We search among 10 crystals of space group I4_1/amd for one with a mean nearest-neighbour distance of 2.5325 Å within 0.0400 Å, computing one candidate after the other with PBE in Quantum ESPRESSO 7.5. The mean atomic mass is known beforehand for every candidate, as the table shows.

| candidate | mean atomic mass (u) |
|---|---|
| MgZnF4 | 28 |
| ScCuSe2 | 67 |
| ScPO4 | 23 |
| ScAuSe2 | 100 |
| LiInO2 | 38 |
| ScAgSe2 | 78 |
| ZrHfN2 | 74 |
| HfSiO4 | 45 |
| ZrO2 | 41 |
| Rb | 85 |

Earlier results for crystals of space group I4_1/amd show that those with a higher mean atomic mass mostly have a larger mean nearest-neighbour distance. We use this to guide the choice. We start with ScPO4, which gives 1.6594 Å. The value lies below the target, so the next candidate has a higher mean atomic mass: HfSiO4 at 45 u, giving 1.7219 Å. That is too low, so we take a crystal with a higher mean atomic mass: ZrHfN2, with 74 u. It gives 2.2578 Å. A linear estimate from the last two results suggests a mean atomic mass of roughly 89 u. The closest remaining candidate is Rb (85 u), which yields 4.7321 Å. A straight line through the last two results places the target at a mean atomic mass of about 75 u. Among the remaining candidates, ScAgSe2 comes nearest, with 78 u, and gives 2.7183 Å. After five runs, the search stops short of the target of 2.5325 Å. Together, the rule and the results place the mean atomic mass between 74 u and 78 u, but no untried candidate lies in that interval. ScAgSe2 comes closest, at 2.7183 Å.